Finding the strain along [001] under uniaxial stress that gives CaF2 (fluorite) a chosen mean nearest-neighbour distance

For CaF2 (fluorite), the mean nearest-neighbour distance should reach 2.3505 Å, within 0.0007 Å. The strain along [001] under uniaxial stress needed is found with PBEsol in Quantum ESPRESSO. Calculations are available only at 0, +1, +2 and +3 %.

At 0 %, the first run gives 2.3462 Å. So far the result is too low, and stretching a crystal usually moves its atoms apart. The search therefore continues with +2 %, giving 2.3554 Å. The last two runs, joined by a straight line, point to about +0.9 %. At +1 %, the nearest available setting, the value is 2.3507 Å. This meets the target of 2.3505 Å within the tolerance after three runs.